# Strain along [0001] under uniaxial stress as a means to set the volume per atom of Cd5Te2Se2S (R3m)

At which strain along [0001] under uniaxial stress does the volume per atom of Cd5Te2Se2S (R3m) reach 31.719 Å³, within 0.010 Å³? We answer this with SevenNet-0 calculations in SevenNet 0.13.0. The accessible settings are restricted to -1, -0.5, 0, +0.5 and +1 %.

We begin at 0 % and obtain 31.623 Å³. The current value is too low, and stretching a crystal usually gives it more volume. The search therefore moves to +0.5 %, with 31.672 Å³. A linear estimate from the last two runs points to about +0.98 %. We run the nearest setting, +1 %, and obtain 31.721 Å³. This meets the target: +1 % gives 31.721 Å³, after three runs in total.